The target is an estimated Vickers hardness of 4.8 GPa with a tolerance of 0.2 GPa, among 13 crystals that contain gallium. Calculations use MACE-MPA-0 in MACE 0.3.16, one candidate at a time.

Earlier calculations give the formation energy of each candidate:

| candidate | formation energy (eV/atom) |
|---|---|
| GaAlSb2 (F-43m) | -0.1675 |
| AlGa3InSbAs4 (Cm) | -0.2876 |
| Ga4SbAsP2 (R3m) | -0.2984 |
| AlGaIn2N4 (P-42m) | -0.4251 |
| Al3GaSb2As2 (Amm2) | -0.2793 |
| GaIn3As3N (Pmm2) | -0.0704 |
| AlGa5N6 (Cm) | -0.6893 |
| Ga5As4P (I-4m2) | -0.3630 |
| Al2GaIn3Sb4As2 (Cm) | -0.1885 |
| AlGaIn3As5 (R3m) | -0.2842 |
| Ga2In2Sb3As (Amm2) | -0.1529 |
| Ga3SbP2 (P3m1) | -0.2800 |
| Ga3In2As5 (Imm2) | -0.2918 |

Earlier calculations on crystals that contain gallium show formation energies and estimated Vickers hardnesses mostly moving in opposite directions: a higher formation energy tends to come with a lower estimated Vickers hardness. The search relies on this.

1. The first candidate is AlGaIn3As5, with an estimated Vickers hardness of 3.5 GPa.
2. To raise the value, the next choice has a lower formation energy: Ga5As4P, with -0.3630 eV/atom, giving 5.5 GPa.
3. Drawing a straight line through the last two points gives a formation energy of about -0.3354 eV/atom for the target. Ga4SbAsP2, with -0.2984 eV/atom, is the nearest remaining candidate and gives 5.0 GPa.

This crystal is the one that was looked for, so the search ends after three runs.